The band gap of ZnTe (zinc blende) and the shear strain between [001] and [110] needed to hit the target

I wanted to find the shear strain between [001] and [110] at which ZnTe (zinc blende) has a band gap of 2.11 eV (tolerance 0.01 eV), so I ran VASP with HLE16 at several settings. I should mention that the geometries were relaxed beforehand with r2SCAN. The settings available to me are 0, +1.5, +3 and +4.5 %, and nothing in between.

Starting at +1.5 %, I got a value of 2.08 eV. This was too low. To see which way the value moves, I ran +3 % as well and got 2.03 eV.

Following a straight line through the last two results, I expected the target near +0.6 %. So I tried 0 %, the nearest setting, and got 2.12 eV. Close enough to the target, so I stopped here.

For reference, this table lists every run from above in the order it was made.

```
strain (%)  band gap (eV)
1.5                  2.08
3                    2.03
0                    2.12
```